At which strain along [001] under uniaxial stress does the volume per atom of GaIn2Sb2P (I-4m2) come to 29.680 Å³, within a tolerance of 0.020 Å³? This is established through calculations with revTPSS using VASP. Results can be obtained at -2, -1, 0, +1 and +2 %, and at no other settings.

At 0 %, the first run produces a value of 29.757 Å³.

It is known that stretching a crystal usually gives it more volume. As the value at this stage is too high, the search proceeds to -2 %, which gives 29.578 Å³.

According to a linear estimate from the last two runs, the target lies at about -0.9 %. The calculation is carried out at -1 %, the nearest available setting, and produces 29.669 Å³.

The value falls within the accepted tolerance, which brings the search to an end after three runs.